### Finding the biaxial strain in the (110) plane that gives ZrC (rock salt) a chosen Fermi velocity

This section looks for the biaxial strain in the (110) plane at which the Fermi velocity of ZrC (rock salt) comes to 5.432 ×10⁵ m/s (to within 0.003 ×10⁵ m/s). The calculations use PW91 in SIESTA. The calculations use structures that had previously been relaxed with r2SCAN. Only the settings 0, +0.8, +1.6 and +2.4 % are available for calculation.

At 0 %, the starting point, the result is 5.625 ×10⁵ m/s. With the first setting already at the limit of the range and its result too high, every remaining candidate lies on one side. Next in line is +1.6 %, with a result of 5.442 ×10⁵ m/s. We are closer but not yet there. A run further on, at +2.4 %, yields 5.434 ×10⁵ m/s. The result falls within the tolerance, so no further runs are needed. In all, three runs were made.

For reference, the runs are gathered below in the sequence in which they were performed.

\begin{tabular}{lr}
\hline
strain (\%) & mean Fermi velocity (×10⁵ m/s) \\
\hline
0 & 5.625 \\
1.6 & 5.442 \\
2.4 & 5.434 \\
\hline
\end{tabular}